At which uniaxial strain along z does the pressure of Ge (diamond) reach −1.4 GPa, within 0.1 GPa? This is determined by calculations with PBE in the unnamed plane-wave code. No settings other than -3, -2.5, -2, -1.5, -1, -0.5, +0.5, +1, +1.5, +2, +2.5 and +3 % were considered in the calculations.

A first run is made at +2 %. It gives −1.1 GPa. The next run used +3 %, which gave −1.6 GPa. This setting was chosen on the side indicated by physics, since stretching a crystal lowers the pressure in it and the preceding value was too high. The last two runs, joined by a straight line, place the target at about +2.60 %. At +2.5 %, the nearest setting available, −1.4 GPa is obtained. The deviation from the target is within the tolerance. The search was therefore closed.